# Selection from crystals that contain iridium by maximum atomic spin moment

The search covers 11 crystals that contain iridium, with a target maximum atomic spin moment of 1.68 μB and a tolerance of 0.20 μB. The maximum atomic spin moment of one candidate at a time is calculated with PBE+U in VASP.

The volume per atom of each candidate is known from earlier calculations and is listed below.

| candidate | volume per atom (Å³) |
|---|---|
| Eu4Ir7As6 (Im-3m) | 18.6 |
| Li3NiIrO5 (P-1) | 9.3 |
| Eu5Ir3Pb2 (I2_13) | 28.2 |
| Eu3Zn7Ir4 (Immm) | 20.4 |
| GdIn4Ir (P2_1/m) | 23.6 |
| Sr4MnIrO8 (P4/mmm) | 13.9 |
| Eu2Ga9Ir3 (Cmcm) | 17.8 |
| EuIn2Ir4Si4 (I-42m) | 18.5 |
| Ba3Cr2IrO9 (P6_3/mmc) | 13.5 |
| Gd2Au2Ir15 (R-3m) | 16.8 |
| EuGa2Ir2 (P4/nmm) | 19.3 |

Among crystals that contain iridium, those with a larger volume per atom have mostly had a larger maximum atomic spin moment in earlier results, and the search uses this as a guide.

The first candidate is Eu5Ir3Pb2, with a calculated maximum atomic spin moment of 6.77 μB. Since the value exceeds the target, a crystal with a smaller volume per atom is chosen next. This is Sr4MnIrO8, at 13.9 Å³, which gives 3.42 μB. This is above the target, so the next candidate has a smaller volume per atom: Li3NiIrO5, with a volume per atom of 9.3 Å³. It gives 1.73 μB. Li3NiIrO5 meets the target with 1.73 μB, after three runs.